Selecting from crystals that contain bismuth by target minimum direct gap

One candidate at a time, the minimum direct gap of 13 crystals that contain bismuth is calculated with HSE06 in VASP 6.6.1 until one comes to 4.023 eV within 0.200 eV. Each structure had first been relaxed with PBE. Listed below is the mean atomic mass of each candidate, known beforehand.

| candidate | structure | mean atomic mass (u) |
|---|---|---|
| ScNiBi | half-Heusler | 104 |
| LaGaBi2O6 | R3 | 72 |
| Cs2BiAsO4 | C2 | 77 |
| ScBiO3 | R3m | 60 |
| NaSn2BiO6 | P4mm | 57 |
| LaAl2BiO6 | P-3m1 | 50 |
| Na3Bi | P6_3/mmc | 69 |
| GeBi2Te3Se | Imm2 | 136 |
| CaMg2Bi2 | P-3m1 | 101 |
| Mn2BiI | P-6m2 | 111 |
| CuBiCl4 | Cmmm | 69 |
| ZnBi2O6 | Pmn2_1 | 64 |
| NaTi2BiO6 | P4mm | 42 |

The choice is guided by earlier results for crystals that contain bismuth: where the mean atomic mass is higher, the minimum direct gap is mostly smaller.

The search starts with Mn2BiI, which gives 1.320 eV. Too low, so the search moves to a lower mean atomic mass and takes ZnBi2O6, with 64 u. The result is 0.652 eV. The result for ZnBi2O6 moved away from the target, against the rule of thumb, so the mean atomic mass is not all that counts. The search continues. As the value is below the target, NaTi2BiO6 is chosen next for its lower mean atomic mass of 42 u. It yields 4.062 eV. Close enough to 4.023 eV, so this crystal is the one looked for.